We looked for the share of Al replaced by Ga that brings the mean nearest-neighbour distance of Al2PN (P3m1) to 2.0444 Å, with a tolerance of 0.0020 Å, using r2SCAN+D3(BJ)-ATM in the unnamed code. Only the settings 0, 25, 50, 75 and 100 % were possible for the runs.

We started at 50 % and got 2.0287 Å. That falls short of the target. To find out which direction helps, we made a second run at 100 % and got 2.0616 Å. From a straight line through the last two runs we expect the target at about 74 %. The nearest setting is 75 %, giving 2.0447 Å. That lies within the tolerance of the target, so no more runs are needed.